**A search of crystals that contain oxygen for a given minimum direct gap**

The minimum direct gap is to be calculated with PBE+D3(BJ) in the unnamed code, one crystal at a time, until one of 11 crystals that contain oxygen is found with a value of 1.4 eV, within 0.1 eV.

The table below summarises the mean nearest-neighbour distance for each candidate, taken from earlier calculations.

```
candidate,structure,mean nearest-neighbour distance (Å)
HfTi2GeO8,Pmm2,1.898
Zn3Pb5O8,P4mm,2.200
MgSn3O4,Pmm2,2.113
ZrPbBr2O2,P4mm,2.505
ZrHfSi2O8,C2/m,1.788
KLiH2O2,C2,1.383
ZnO,wurtzite,1.984
MgSn3O4,Cm,2.099
TiO2,I4_1/amd,1.936
MgO,P4/nmm,1.989
NaHf2HO5,Cm,1.813
```

Earlier results for crystals that contain oxygen show that those with a larger mean nearest-neighbour distance mostly have a smaller minimum direct gap. This guides the choice of the next candidate.

Candidate 1 is KLiH2O2, giving 3.5 eV. Since the value is too high, the next crystal should have a larger mean nearest-neighbour distance. The choice is MgSn3O4 (Cm), at 2.099 Å, and it yields 1.4 eV. The deviation is within the tolerance. The crystal sought has therefore been found after two runs.